### Finding the right band gap among crystals that contain cadmium

Task: among 14 crystals that contain cadmium, find one with a band gap of 1.743 eV to within 0.080 eV. Candidates are calculated one after another with PBEsol in FLEUR. Structures come from an earlier relaxation with LDA.

We already have the mean atomic mass for all candidates, listed here:

```
candidate   structure  mean atomic mass (u)
Cd2TeSe          P3m1                   108
Mg4CdHgO6        P2/m                    42
Cd8SiGe2Sn     I4/mmm                    99
CdSnO3            R-3                    56
Zn3CdTe4        P-43m                   102
Cd2HgF6          Immm                    60
Mg4ZnCdO6        P2/m                    31
ZnCdTe2         P-4m2                   108
ZnCd3Te4        P-43m                   114
MgZnCd2Te4        I-4                   103
CdTe        rock salt                   120
CdHg3Te4        Pm-3m                   153
CdPbSe2           R3m                   119
Cd2HgCl6         Immm                    71
```

Earlier results for crystals that contain cadmium show that those with a higher mean atomic mass mostly have a smaller band gap, which helps pick the next candidate. First candidate: CdPbSe2, with a band gap of 0.896 eV. Too low, so we chose Cd2HgCl6, with a lower mean atomic mass of 71 u. It gives 1.729 eV. That matches 1.743 eV within the tolerance, so this is our crystal.